Matching a target maximum gap near the Fermi level among selenium-doped crystals

Which of 9 selenium-doped crystals had a maximum gap near the Fermi level of 0.4 eV, to within 0.1 eV, was determined by calculating one candidate at a time with r2SCAN+D3(BJ)-ATM in the unnamed plane-wave code. Values of the change in volume per atom, taken from earlier calculations, were available for all candidates and are listed below.

```json
[
  {"candidate": "Ta2O5", "crystal structure": "Cmmm", "defect": "Se-doped, cell of 42 atoms", "change in volume (%)": -0.098},
  {"candidate": "Y2O3", "crystal structure": "Ia-3", "defect": "Se-doped, cell of 40 atoms", "change in volume (%)": 2.858},
  {"candidate": "ZnSnO3", "crystal structure": "R-3", "defect": "Se-doped, cell of 40 atoms", "change in volume (%)": 2.122},
  {"candidate": "SrTiO3", "crystal structure": "I4/mcm", "defect": "Se-doped, cell of 40 atoms", "change in volume (%)": 5.120},
  {"candidate": "Ba2LaTaO6", "crystal structure": "R-3", "defect": "Se-doped, cell of 30 atoms", "change in volume (%)": 4.457},
  {"candidate": "Si2N2O", "crystal structure": "Cmc2_1", "defect": "Se-doped, cell of 60 atoms", "change in volume (%)": 1.213},
  {"candidate": "Al2InAsP2", "crystal structure": "P3m1", "defect": "Se-doped, cell of 54 atoms", "change in volume (%)": -0.034},
  {"candidate": "Cu2AgPS4", "crystal structure": "Pmn2_1", "defect": "Se-doped, cell of 32 atoms", "change in volume (%)": 1.127},
  {"candidate": "AlCdBiTe", "crystal structure": "R3m", "defect": "Se-doped, cell of 28 atoms", "change in volume (%)": -1.417}
]
```

Earlier results for selenium-doped crystals had shown that those with a larger change in volume per atom mostly had a larger maximum gap near the Fermi level. This guided the choice of candidates.

Calculation began with Se-doped Y2O3, whose maximum gap near the Fermi level came out at 3.6 eV.

The value lay above the target. Se-doped AlCdBiTe, with a smaller change in volume per atom of -1.417 %, was calculated next and gave 0.5 eV.

This crystal was the one sought, and no further candidates were examined.